**Protocol: selecting one of the crystals of three elements by its band gap**

Using the unnamed code with HSE06+D3(BJ)-ATM, I determine which of 11 crystals of three elements has a band gap of 3.861 eV, to within 0.200 eV, by calculating one candidate after another. Before these calculations, I had relaxed the crystal structures with r2SCAN. The candidates and their known mean atomic masses:

| candidate | mean atomic mass (u) |
|---|---|
| GaInTe3 (R32) | 113.47 |
| GeSn2N4 (P2_1/m) | 52.30 |
| Ca3SiS (P3m1) | 36.08 |
| GaInS3 (R32) | 56.14 |
| NbVO5 (Cm) | 31.98 |
| HfTeS (R3m) | 112.72 |
| GaAl3N4 (Pm) | 25.84 |
| CaTiO3 (P4mm) | 27.19 |
| GaIn4P5 (R3m) | 68.39 |
| Ge2SnN4 (P2_1/m) | 45.71 |
| GaInSe3 (R32) | 84.29 |

For crystals of three elements, earlier results show the mean atomic mass and the band gap mostly moving in opposite directions: a higher mean atomic mass, a smaller band gap. I choose the candidates with this in mind.

1. I begin with NbVO5 and obtain a band gap of 3.246 eV.
2. Since the result falls short of the target, I choose GaAl3N4, with a lower mean atomic mass of 25.84 u. It yields 4.932 eV.
3. From a straight line through the previous two points, I expect the target at a mean atomic mass of roughly 29.74 u. I calculate CaTiO3 (27.19 u), the nearest one left, and obtain 3.768 eV.

The result is close enough to 3.861 eV, so this crystal is my answer.